To find the thickness of a film with (11-20) faces at which the minimum direct gap of ZnCdTe2 (P3m1) is 2.40 eV, within 0.02 eV, I ran a series of calculations with r2SCAN in the unnamed plane-wave code. I should add that I can only run the calculations at 6.6, 8.8, 11 and 13.3 Å and at nothing in between.

The first setting was 8.8 Å, with a result of 2.25 eV. Since the result was too low and one point alone gives no direction, I added a run at 13.3 Å, which came out at 1.94 eV. This was in the wrong direction, so I switched to 6.6 Å, on the other side, and got 2.39 eV. Since this lies within the tolerance, the search was complete after three runs.

Below is the full list of those runs, kept in the order in which they were made.

<table>
<tr><th>thickness (Å)</th><th>minimum direct gap (eV)</th></tr>
<tr><td>8.8</td><td>2.25</td></tr>
<tr><td>13.3</td><td>1.94</td></tr>
<tr><td>6.6</td><td>2.39</td></tr>
</table>